### On the choice of strain along [0001] under uniaxial stress that gives Ga2InN3 (R3) a desired minimum direct gap

The question here is at which strain along [0001] under uniaxial stress the minimum direct gap of Ga2InN3 (R3) reaches 2.01 eV, within 0.01 eV, and calculations with mBJ in VASP are used to answer it. The geometries on which these values rest were obtained earlier by relaxation with r2SCAN. At our disposal are runs at the settings -0.8, 0, +0.8 and +1.6 % and at no others, and it is within this set that the answer has to be found.

We begin at 0 %, where the calculation gives 1.96 eV. The value so far lies below the target, but one run alone does not reveal the direction in which to move, so a second is made at -0.8 %, giving 2.01 eV. The result falls within the tolerance of the target, and the search is complete after two runs.